# Searching crystals that contain zirconium for a desired formation energy

We searched 10 crystals that contain zirconium for a formation energy of −2.7932 eV/atom (within 0.1000 eV/atom). The formation energy of each candidate was computed in turn with PBE in VASP. Each candidate's volume per atom is already available from earlier calculations, and we list these values here.

\begin{tabular}{lrr}
\hline
candidate & structure & volume per atom (Å³) \\
\hline
Zr5NiSb9 & P4/n & 23.28 \\
Zr2TiGeO8 & Pmmm & 11.68 \\
ZrInCuBi & P4/nmm & 21.45 \\
ZrHf & C2/m & 22.92 \\
ZrN & rock salt & 12.13 \\
Y2ZrHfO7 & Imma & 13.25 \\
ZrHfTi2O8 & P-1 & 11.76 \\
Zr2NbN3 & P-6m2 & 11.88 \\
Sr2ZrSnO6 & C2/m & 13.98 \\
ZrNi6Ge6 & P6/mmm & 13.63 \\
\hline
\end{tabular}

We are guided by earlier results for crystals that contain zirconium, in which a larger volume per atom mostly came with a higher formation energy.

First in line is ZrN. Its formation energy is −1.7610 eV/atom. Since the value is too high, the next candidate should have a smaller volume per atom. We chose Zr2TiGeO8, with 11.68 Å³, and found −2.8123 eV/atom. This is close enough to −2.7932 eV/atom to satisfy the tolerance, and we take this crystal as the result.